Finding the pressure that gives LiI (rock salt) a chosen mean nearest-neighbour distance

What pressure gives LiI (rock salt) a mean nearest-neighbour distance of 3.00 Å, within 0.01 Å? r2SCAN calculations in VASP provide the answer. The choice is limited to 0, 0.5, 1 and 2 GPa, since runs are possible only there.

At 0.5 GPa, the first run gives 2.98 Å. 0 GPa comes next and gives 3.00 Å. It was chosen because the value so far is too low and pressure usually brings the atoms closer together. The search therefore ends, since the result is within the tolerance.